Calculations with the unnamed plane-wave code, using r2SCAN, are employed to determine the biaxial strain in the (001) plane at which the volume per atom of LiGaCo2O4 (C2/m) equals 9.900 Å³ to within 0.010 Å³. Calculations are, however, available only at 0, +1, +2 and +3 %, so the answer must be drawn from these settings alone.

The calculation at 0 % returns 9.733 Å³.

+1 % is the setting taken next. The reasoning is straightforward: the value is at present too low, and stretching a crystal usually gives it more volume. At +1 % the calculation gives 9.852 Å³.

Since the previous step fell short, the setting is advanced to +3 %, where the result is 9.960 Å³.

Taking the last two results to lie on a straight line gives an estimate of about +1.9 %, and the run is made at the nearest available setting, +2 %. It gives 9.903 Å³.

This falls within the tolerance, and the search concludes after four runs.

The calculations just described are summarised, run by run and in the order performed, in the following table.

<table>
<tr><th>strain (%)</th><th>volume per atom (Å³)</th></tr>
<tr><td>0</td><td>9.733</td></tr>
<tr><td>1</td><td>9.852</td></tr>
<tr><td>3</td><td>9.960</td></tr>
<tr><td>2</td><td>9.903</td></tr>
</table>